Finding the strain along a shortest lattice vector under uniaxial stress that gives Ga6Te3Se2S (single layer) a chosen band gap

For Ga6Te3Se2S (single layer), I searched for the strain along a shortest lattice vector under uniaxial stress that gives a band gap of 1.47 eV within 0.02 eV, using calculations with r2SCAN in the unnamed code. The settings available to me were 0, +1.5, +3 and +6 %, and no others.

I started at 0 % and got 1.62 eV. I began with the extreme setting, but the value it gave was too high. All remaining settings lay on one side of it. With +1.5 % I obtained 1.54 eV. I drew a straight line through my last two results, which crosses the target near +2.8 %. The nearest setting available was +3 %, giving 1.46 eV. That is close enough to the target of 1.47 eV, and the search ended after three runs.